Solving for biaxial strain in the (10-10) plane at a prescribed volume per atom of GeSn2Se3 (P-3m1)

We seek the biaxial strain in the (10-10) plane that brings the volume per atom of GeSn2Se3 (P-3m1) to 24.4 Å³, within 0.1 Å³, using PBEsol calculations in VASP. Runs can be made only at -3, -1.5, 0, +1.5 and +3 %.

First run, at -1.5 %: 24.2 Å³.

Result so far: too low. Known relation: stretching a crystal usually gives it more volume. Next setting accordingly: 0 %. Value: 24.7 Å³.

The target 24.4 Å³ falls between the results for -1.5 % and 0 %, which are adjacent settings. Both miss the tolerance. Closest: -1.5 %, at 24.2 Å³. A straight line between the two results crosses the target near -0.9 %.